## Picking one of the crystals that contain gallium by its bulk modulus

Question: which of these 12 crystals that contain gallium reaches a bulk modulus of 171.6 GPa, within 5.0 GPa? We answer it with PBEsol in the unnamed code, one candidate per run. Here is the formation energy for each candidate, taken from earlier calculations.

| candidate | formation energy (eV/atom) |
|---|---|
| Ga6P5N (Cm) | −0.2237 |
| AlGaIn2Sb3As (Cm) | −0.1277 |
| GdGaO3 (R3c) | −2.7277 |
| Ga5As2P3 (Imm2) | −0.3663 |
| AlGaCuAgTe4 (I-4) | −0.2424 |
| Al3Ga2InP6 (P31m) | −0.4513 |
| Sc5GaN6 (P-6m2) | −1.6317 |
| Al2GaCd3Sb3Te3 (Cm) | −0.2321 |
| Sc6Ga2O (Fm-3m) | −1.0311 |
| KNaAlGaTe4 (I222) | −0.6560 |
| AlGa2InO6 (R3) | −2.1111 |
| Ga5AsP3N (R3m) | −0.2570 |

This rule holds for crystals that contain gallium in earlier results: if the formation energy is higher, the bulk modulus is mostly lower. It guides the search.

For Ga5AsP3N, the first candidate, the bulk modulus is 87.9 GPa. The result is too low, so we go to a lower formation energy. The next candidate is Sc5GaN6 (formation energy −1.6317 eV/atom). We get 171.4 GPa. The search ends here, after two runs. This is the crystal we looked for.